The question is which biaxial strain in the (100) plane gives MnFeCoPt (Pmmm) a density of 12.48 g/cm³, with a tolerance of 0.01 g/cm³. Runs with PBEsol in Quantum ESPRESSO settle it. The setting must come from the list -1, -0.5, 0, +0.5 and +1 %, as these are the only values at which a run is possible.

At 0 %, the starting point, the calculation yields 12.62 g/cm³. So far the value is too high. Given that stretching a crystal usually lowers its density, the search turns to +1 %, where the calculation yields 12.48 g/cm³. After two runs, the setting +1 % yields 12.48 g/cm³ and so meets the target.